Which of 12 crystals of space group Cm has a volume per atom of 24.81 Å³, within 0.80 Å³? We calculate volume per atom for one candidate at a time, at the r2SCAN level with VASP. The mean atomic mass of each candidate is already known and listed below.

```
candidate   mean atomic mass (u)
BiSbTe2Se                 132.98
SiGe2Sn                    73.01
Ge5Te4S                    90.56
ScAl3B2N6                  19.30
SiGe7                      67.06
Sc2AlGaN4                  30.33
In3SbAs2                  102.68
Ta3NbAsP3                 100.45
Al5InAs3P3                 47.28
MgVPO6                     22.47
Si2Ge7Sn3                  76.73
Al5GaSb6                   77.93
```

Earlier results for crystals of space group Cm indicate that those with a higher mean atomic mass mostly have a larger volume per atom, which is used to guide the search.

The first candidate, Sc2AlGaN4, gives a volume per atom of 10.24 Å³. A higher mean atomic mass is needed, and Ge5Te4S (90.56 u) is calculated next, returning 26.65 Å³. Following a straight line through the last two results points to a mean atomic mass of roughly 83.81 u. The nearest candidate, Al5GaSb6 with 77.93 u, gives 29.44 Å³. The result for Al5GaSb6 moved away from the target, against the rule of thumb, so mean atomic mass is not the only factor. The search continues. Next is SiGe7, whose mean atomic mass of 67.06 u is lower. Its result is 22.40 Å³. A straight line through the last two results puts the target at a mean atomic mass of about 70.78 u. Closest among those left is SiGe2Sn (73.01 u), which gives 24.78 Å³. This crystal is the one sought, and the search ends after five runs.